FeCo2NiB2 (Fmm2): steering its maximum atomic spin moment with the biaxial strain in the (100) plane

For FeCo2NiB2 (Fmm2), the goal is a maximum atomic spin moment of 1.81 μB, with a tolerance of 0.01 μB. The setting to vary is the biaxial strain in the (100) plane, and each run is a PBE calculation in GPAW. The structures themselves come from an earlier relaxation with PBEsol. The available runs cover -3, -2, -1 and 0 % and nothing in between.

Starting from -1 %, the calculation gives 1.86 μB. The result lies above the target, and one run cannot tell whether to raise or lower the setting. A second run at 0 % probes this and gives 1.92 μB.

A straight line through the last two runs reaches the target at about -1.8 %. The nearest available setting is -2 %, which gives 1.81 μB. With the target reached within the tolerance, no further runs are needed. In total the search took three runs.